Finding a target band gap among crystals that contain lutetium

Among 15 crystals that contain lutetium, I looked for one with a band gap of 2.9 eV to within 0.2 eV, running r2SCAN in VASP on one candidate after the other. Before these calculations, the structures had been relaxed with PBEsol.

Here is the mean atomic mass for all candidates, which was known beforehand.

```
candidate      structure  mean atomic mass (u)
Lu2CdSe4          spinel                111.18
LuAlGa2S6             R3                 53.38
Rb2LuAgI6          Fm-3m                121.52
LaLuAl2O6          I-42m                 46.38
LuYAg6              R-3m                113.89
LuW6Sn6           P6/mmm                153.10
La2LuAlO6             Pm                 57.58
Lu2ScTaO7           Ama2                 62.53
LuPtBi            P4/nmm                193.01
LuCu2Si2          I4/mmm                 71.65
LuYGa2In4           Pmm2                107.83
BaNa3LuSe4         P-43m                 77.46
Lu4CoNiPt2Sb4        R3m                141.23
LuScGaAu           F-43m                121.65
LaLuV2O8           I-4m2                 45.31
```

For crystals that contain lutetium, earlier results link a higher mean atomic mass to a smaller band gap in most cases. This is used to pick the next candidate.

The first candidate is Lu2CdSe4, with a band gap of 1.1 eV. Too low. The next candidate is Lu2ScTaO7, whose mean atomic mass is lower at 62.53 u, and it gives 3.8 eV. The straight line through the two most recent results crosses the target at a mean atomic mass of about 78.75 u. BaNa3LuSe4, at 77.46 u, is the closest candidate left and gives 2.9 eV. With this result inside the tolerance, the search is complete after three runs.